Which of 9 films that contain vanadium reaches a surface energy of 0.84 J/m², within 0.06 J/m²? To answer this, I computed the surface energy of one candidate at a time with r2SCAN in the unnamed code. Earlier calculations provide the mean nearest-neighbour distance for each of the candidates. These values are collected in the table below.

```
candidate     crystal structure    film  mean nearest-neighbour distance (Å)
Ta2VC3(010)                Immm   4.4 Å                                2.093
TaVO5(100)               Pmn2_1   9.4 Å                                1.753
YVO4(101)                I4_1/a  13.7 Å                                1.805
V2Mn2O7(010)               C2/m  12.8 Å                                1.776
Nb2VSn(010)                Ama2   7.3 Å                                2.562
V2Cd2O7(110)               C2/m  11.1 Å                                1.798
VB2(10-11)               P6/mmm  11.7 Å                                1.884
MgVO3(010)                 Cmcm  15.2 Å                                1.818
Ca2VN3(001)                C2/c  17.2 Å                                1.981
```

Among films that contain vanadium, a larger mean nearest-neighbour distance has in earlier calculations mostly gone together with a higher surface energy, and I relied on this to choose the next candidate. The search opened with TaVO5(100), which yielded 0.73 J/m². The result lies below the target, which calls for a larger mean nearest-neighbour distance. I took V2Cd2O7(110), at 1.798 Å, and its calculation gave 0.53 J/m². The result for V2Cd2O7(110) moved away from the target, contrary to the rule of thumb, so the mean nearest-neighbour distance is evidently not all that matters. I continued the search nonetheless. With the result too low, I selected VB2(10-11), which has a larger mean nearest-neighbour distance of 1.884 Å. It yielded 2.15 J/m². Drawing a straight line through the two most recent points, I expect the target at a mean nearest-neighbour distance of roughly 1.814 Å. I therefore calculated MgVO3(010), whose mean nearest-neighbour distance of 1.818 Å is the closest left, and obtained 0.88 J/m². With this result inside the tolerance, I identified this crystal as the one sought.